# Finding the thickness of a film with (100) faces that gives TiNiSi2 (Pmn2_1) a chosen surface energy

For TiNiSi2 (Pmn2_1), the question is which thickness of a film with (100) faces brings the surface energy to 1.63 J/m² within 0.01 J/m². Calculations with PBEsol in VASP 6.6.1 were used to find out. Only a fixed set of settings was available for the calculations, namely 3.8, 5.7, 7.6 and 9.5 Å, so the answer has to be one of these.

Starting at 9.5 Å gives a value of 1.60 J/m². The first run used the setting at one end of the available range, and the value it gave was too low. This meant that only the settings on one side of it were left to try, so the next run used 5.7 Å, which gave 1.68 J/m².

The target is bracketed by the runs at 5.7 Å and 9.5 Å, and the run at 7.6 Å, in between, gives 1.63 J/m². The result is within the tolerance of the target, so the search finished after three runs.